### Cohesive energy across crystals of two elements: a search for a target value

The target is a cohesive energy of 5.14 eV/atom, with a tolerance of 0.09 eV/atom. We compute candidates from 9 crystals of two elements one after the other, using PBEsol in VASP. A relaxation with r2SCAN+rVV10 precedes these calculations and fixes the structures.

Each candidate comes with a known mean atomic mass, as listed here:

| candidate | mean atomic mass (u) |
|---|---|
| BN (wurtzite) | 12 |
| BN (Fmm2) | 12 |
| BN (P6_3/mmc) | 12 |
| MoSe2 (R3m) | 85 |
| BP (P6_3/mmc) | 21 |
| PbS (Cmcm) | 120 |
| BN (P-6m2) | 12 |
| CO2 (rutile) | 15 |
| CO2 (Pbcn) | 15 |

Among crystals of two elements, a higher mean atomic mass has mostly gone together with a lower cohesive energy in earlier results, and the search makes use of this.

1. We start with BN (P-6m2). The calculation gives 7.37 eV/atom.
2. The result lies above the target. We move to a higher mean atomic mass and choose MoSe2 (85 u), which yields 5.09 eV/atom.

With its value inside the tolerance around the target of 5.14 eV/atom, this crystal completes the search after two runs.